Calculations with LDA in CP2K 2026.2 are used to find the share of Si replaced by Ge at which Si (diamond) has a shear modulus of 55.2 GPa. A deviation of up to 0.4 GPa is accepted. Runs can only be done at 0, 12.5, 62.5, 87.5 and 100 %.

At 87.5 %, the first value is 56.3 GPa.

The value lies above the target. Since the direction is not yet known, a second run follows at 100 %. It gives 54.5 GPa.

Among the available settings, none hits the target. The results for 87.5 % and 100 % bracket 55.2 GPa, and these two settings are neighbours. The better of them is 100 %, with 54.5 GPa. By linear interpolation, the target would be reached at roughly 95 %.